We look for the shear strain between [001] and [100] that gives TiCu (P4/nmm) a mean nearest-neighbour distance of 2.5273 Å, within 0.0010 Å. Each run is a PBEsol+D3(BJ)-ATM calculation in the unnamed plane-wave code. Runs were possible at a fixed set of settings only. These were 0, +0.75, +1.5 and +2.25 %.

At 0 %, the calculation gives 2.5343 Å.

The first run sat at one end of the range of settings, and its value was too high. That leaves only settings on one side. The next run uses +0.75 %. It gives 2.5274 Å.

The target is reached, and the search ends after two runs.